The task is to set the biaxial strain in the (0001) plane so that the in-plane stress of NbMoCN (P3m1) is -17.40 GPa, give or take 2.00 GPa. We use PBE calculations in VASP 6.6.1. Only the following settings are possible for the runs: -2.4, -1.2, +1.2 and +2.4 %.

The first run is at +1.2 %. It gives 7.02 GPa. It is known that more stretching needs more tensile stress. The current value is too high, so the next setting was -1.2 %. This run gave -8.07 GPa. A straight line through the last two runs reaches the target at about -2.7 %. The nearest setting we can use is -2.4 %. It gives -17.01 GPa. That is close enough to the target of -17.40 GPa. The search stops here.

Here are all the runs, from first to last.

| strain (%) | in-plane stress (GPa) |
|---|---|
| 1.2 | 7.02 |
| -1.2 | -8.07 |
| -2.4 | -17.01 |